We used VASP 6.6.1 with PBEsol to work out which pressure gave Cr (bcc) a mean nearest-neighbour distance of 2.4185 Å, allowing 0.0010 Å either way. Only the settings 0, 2, 4, 6 and 8 GPa are admissible for the calculations.

The first run, at 8 GPa, gave 2.4138 Å.
At this point the value was too low. We knew that pressure usually brings the atoms closer together, so we moved to 6 GPa, which gave 2.4190 Å.
That was within the tolerance, so we stopped there.
Between the runs, an interpolation put exactly 2.4185 Å at roughly 6.19 GPa.